**Biaxial strain in the (001) plane and the minimum direct gap of Cd2SeSO8 (Pm)**

The task is to find the biaxial strain in the (001) plane at which Cd2SeSO8 (Pm) has a minimum direct gap of 4.33 eV, within 0.01 eV. The runs use HSE06@PBE in GPAW 26.7.0. The crystal structures were relaxed beforehand with a different method, PBE. Runs can be made only at -1, 0, +1 and +2 %. Settings in between cannot be run.

First run: +1 %, giving 4.24 eV. This is too low. One run does not show the direction. A second run at 0 % gives 4.29 eV. From the last two runs, a straight line puts the target at about -0.8 %. At -1 % the value is 4.33 eV. The result is close enough to the target 4.33 eV. No further run is needed.